## Screening crystals of two elements by maximum zone-centre phonon frequency without LO shift

The search asks which of 12 crystals of two elements has a maximum zone-centre phonon frequency without LO shift of 376.06 cm⁻¹, within 20.00 cm⁻¹. The maximum zone-centre phonon frequency without LO shift is calculated with PBE+D3(BJ) in CP2K, one candidate at a time. Values of the mean nearest-neighbour distance for all candidates, taken from earlier calculations, appear in the following table.

```
candidate    structure  mean nearest-neighbour distance (Å)
BAs        zinc blende                                2.069
CdSe       zinc blende                                2.661
Al3Cu           I4/mmm                                2.734
ZnAu         CsCl type                                2.719
InP        zinc blende                                2.558
HgS2              Pa-3                                2.295
Ag2Pb3           P-3m1                                3.028
LaB2            I4/mmm                                1.927
SnS2          P4_2/nmc                                2.444
CaPb3       Cu3Au type                                3.454
LuS          rock salt                                2.658
Ag2Bi           P6/mmm                                2.940
```

Since earlier results for crystals of two elements show that those with a larger mean nearest-neighbour distance mostly have a lower maximum zone-centre phonon frequency without LO shift, the mean nearest-neighbour distance served as a guide in choosing the next candidate.

The search begins with Al3Cu, and the calculation gives 351.57 cm⁻¹. To bring the value up, the search turns to ZnAu, which has a smaller mean nearest-neighbour distance of 2.719 Å. Its result is 158.99 cm⁻¹. With ZnAu, the result moved the wrong way despite the rule of thumb, so other factors besides the mean nearest-neighbour distance play a part. The search is continued. Being below the target, this calls for a smaller mean nearest-neighbour distance. The next candidate is therefore SnS2, whose mean nearest-neighbour distance of 2.444 Å leads to 370.15 cm⁻¹. This crystal is the one that was looked for, and the search stopped here.